**A target minimum direct gap sought across crystals of space group P-31c**

Out of 8 crystals of space group P-31c, the search looks for one with a minimum direct gap of 6.228 eV ± 0.090 eV. Each candidate is calculated in turn with PBE in VASP 6.6.1. The following table gives the known mean atomic mass for all candidates.

```
candidate	mean atomic mass (u)
LiMgAlF6	19.1
CaLiGaF6	25.6
LiZnAlF6	23.7
K2TaNbO6	44.8
BaLiGaF6	36.4
CaLiAlF6	20.9
CaLiInF6	30.6
SrLiAlF6	26.2
```

In earlier results for crystals of space group P-31c, the minimum direct gap was mostly smaller when the mean atomic mass was higher. This tendency is used to select among the candidates.

For CaLiGaF6, the first crystal calculated, the minimum direct gap is 6.397 eV. To bring the result down, a crystal with a higher mean atomic mass is chosen, namely SrLiAlF6 at 26.2 u, and it yields 7.347 eV. The result for SrLiAlF6 moved away from the target, contrary to the rule of thumb. The mean atomic mass therefore does not determine the outcome alone. As the result exceeds the target, the next candidate should have a higher mean atomic mass. BaLiGaF6, with 36.4 u, yields 6.201 eV. As the result falls within the tolerance, this crystal is the one the search was for.